Here the task was to find, among 14 crystals of space group Pmmn, a crystal with a mean nearest-neighbour distance of 2.669 Å (tolerance 0.030 Å). We worked through them one by one with MACE-MPA-0 calculations in MACE.

This was the mean atomic mass we already knew for each candidate:

```
candidate  mean atomic mass (u)
MgCdO2                    42.18
OsB2                      70.62
HfNbN2                    74.85
PtIr3                    192.94
AlCu3                     54.41
Sn2SeS                    87.11
YAlN2                     35.98
Nb3CN2                    53.12
TiTaSiGe                  82.38
Cd2SeS                    83.96
Hg2SeS                   128.05
Zn2SeS                    60.45
AlInSe2                   74.94
IrRu                     146.64
```

We relied on a trend from earlier results for crystals of space group Pmmn: a higher mean atomic mass mostly came with a larger mean nearest-neighbour distance.

The search began with OsB2, at 1.903 Å.

With the result below the target, we chose PtIr3, which had a higher mean atomic mass at 192.94 u, and got 2.709 Å.

Since the result was above the target, we moved to a lower mean atomic mass and took IrRu (146.64 u), which gave 2.687 Å.

So this crystal was the one, and the search ended.